## A crystal with a prescribed longitudinal speed of sound from among crystals that contain zirconium

The question here is which of 9 crystals that contain zirconium has a longitudinal speed of sound of 6.438 km/s, to within 0.090 km/s. I calculated the longitudinal speed of sound of the candidates one after another with MACE-MPA-0, using MACE 0.3.16. The candidates and their known mean atomic masses are shown in the table below.

```
candidate	mean atomic mass (u)
Zr2HfN3 (Pmmn)	67.16
ZrNbN (P3m1)	66.05
LiZr2InNi (Cmmm)	72.58
Zr5Hf3N8 (P3m1)	68.98
Zr3GeSn2 (Cm)	97.29
Ba4Zr5PbO15 (P4/mmm)	58.10
ZrAl3 (Cu3Au type)	43.04
ZrHfPb2O6 (P4/mmm)	78.01
ZrCrMoN3 (P3m1)	46.87
```

For crystals that contain zirconium, previous results indicate that the longitudinal speed of sound is mostly lower when the mean atomic mass is higher. This guided my selection. I started the search with ZrNbN, whose longitudinal speed of sound came out as 5.882 km/s. The value falls short of the target. I therefore chose a candidate with a lower mean atomic mass, namely Ba4Zr5PbO15 (58.10 u), and obtained 6.442 km/s. This crystal is therefore the one I was looking for.